This section searches for the share of Ti replaced by Zr that gives Sc4Ti3O12 (R-3) a band gap of 4.612 eV, with a tolerance of 0.010 eV. All runs use HSE06, as implemented in the unnamed code. The structures used here had been relaxed with PBE in a previous step. Calculations are available only at 0, 33.3, 66.7 and 100 %.

The search begins at 100 %, with a result of 5.571 eV.

Settings on only one side remain after the first run, at an extreme setting, returned a value that is too high. Running 33.3 % next gives 4.619 eV.

This run is within the tolerance, and the search concludes after two runs.